The aim of this search is to find the share of Ga replaced by In at which the volume per atom of GaAl3N4 (P3m1) reaches 10.98 Å³, within 0.05 Å³. Each run is a PET-MAD-S 1.6 calculation in UPET 0.3.1. Calculations are possible at 0, 33.3, 66.7 and 100 %. Settings in between these values are not covered.

At 66.7 %, the first calculation gives 11.31 Å³.

The value so far is too high, but one run gives no direction. A second run at 33.3 % gives 10.98 Å³.

This result is within the tolerance, so the search ends here.